The aim was to find the strain along [001] under uniaxial stress at which the effective hole mass of ZrTiO4 (Pmmm) reached 2.130 mₑ, within 0.020 mₑ. Calculations with r2SCAN in VASP 6.6.1 were used to answer this. The set of settings at which runs could be made was restricted to -1, 0, +1 and +2 %.

The search began at 0 %, which gave 2.214 mₑ.

As the value exceeded the target and one run could not show the direction, a second run was made at -1 %. It returned 2.125 mₑ. This met the tolerance, and no further runs were needed. In total, two runs were made.